Which of the 10 films with (001) faces has a minimum direct gap of 1.07 eV, within 0.10 eV? We calculate the minimum direct gap of one candidate after another with PBEsol in the unnamed plane-wave code. Each candidate has already had its mean nearest-neighbour distance calculated, and these earlier results are summarised below.

| candidate | crystal structure | film | mean nearest-neighbour distance (Å) |
|---|---|---|---|
| TaAlO4(001) | C2/m | 6.1 Å | 1.864 |
| GeO2(001) | P4_12_12 | 10.8 Å | 1.728 |
| HfO2(001) | Pbca | 10.1 Å | 2.027 |
| ZrS2(001) | P2_1/c | 15.6 Å | 2.488 |
| PbTe(001) | rock salt | 16.1 Å | 3.112 |
| Sr3SiO(001) | Pnma | 10.6 Å | 2.611 |
| NaMgAs(001) | P4/nmm | 14.2 Å | 2.823 |
| Ca2PN3(001) | Cmce | 5.6 Å | 1.854 |
| TaInO4(001) | P2/c | 10.3 Å | 1.937 |
| YGaO3(001) | C2/m | 12.0 Å | 1.912 |

To decide which candidate to try, we rely on earlier results for films with (001) faces, in which those with a larger mean nearest-neighbour distance mostly have a smaller minimum direct gap.

For the first candidate, TaInO4(001), the calculation gives 2.76 eV. The value is too high. A larger mean nearest-neighbour distance should help, so we take Sr3SiO(001), whose mean nearest-neighbour distance is 2.611 Å, and obtain 0.16 eV. On a straight line through the last two points, the target corresponds to a mean nearest-neighbour distance of about 2.375 Å. We therefore take ZrS2(001), whose mean nearest-neighbour distance of 2.488 Å is the closest left, and obtain 1.05 eV. We have therefore found the crystal in question and can stop here.